## A target band gap among crystals that contain tellurium

To find which of 12 crystals that contain tellurium has a band gap of 0.988 eV within 0.080 eV, we run mBJ calculations in VASP, one candidate at a time. The geometries were taken from an earlier relaxation carried out with r2SCAN.

The candidates and their known mean atomic mass are as follows.

```
candidate	structure	mean atomic mass (u)
Mg2PbTe2Se	Imm2	98
Cd4Hg4Te6SeS	Pmm2	133
Zn4TeSeS2	Pm	67
Sn7Te3Se3S	Cm	106
AgAuTe4	P2/c	136
Sc2GeTe3Se	Imm2	89
Sn2TeS3	C2	77
ScGeBiTe4	I-4m2	120
Zn2Cd3Te5	Imm2	111
Cd5Hg3Te6SeS	P1	128
AlAgTeS	I2_12_12_1	74
InAgTeSe	I2_12_12_1	107
```

Earlier results for crystals that contain tellurium show that those with a higher mean atomic mass mostly have a smaller band gap, which helps guide the choice here.

Our first calculation, for AgAuTe4, yields 0.000 eV.

Too low, so a lower mean atomic mass is called for. The next choice is InAgTeSe, at 107 u, and it yields 0.966 eV.

That makes it the crystal the search was after, and it ends after two runs.